Tuning the volume per atom of Li2S (antifluorite) by share of S replaced by Te

Using PBEsol in VASP 6.6.1, we looked for the share of S replaced by Te at which the volume per atom of Li2S (antifluorite) comes to 15.18 Å³, allowing a deviation of 0.40 Å³. The available runs are restricted to 0, 25, 75 and 100 %, and intermediate settings were not computed.

The first run, at 25 %, gives 16.80 Å³.

This is too high, and since one run does not show which way to go, we made a second run at 0 %, which gives 15.06 Å³. This is within the tolerance, which ends the search after two runs.